Calculations with LDA in SIESTA determine the strain along [100] under uniaxial stress at which the uniaxial stress of TiSi2 (Fddd) comes to -9.05 GPa, within 0.80 GPa. The available settings are limited to -2.4, -1.2, +1.2 and +2.4 %.

At +1.2 %, the first result is 3.83 GPa. It is known that more stretching needs more tensile stress. The value so far being too high, -2.4 % was chosen next and gave -8.60 GPa. This lies within the tolerance of the target, so the search ends.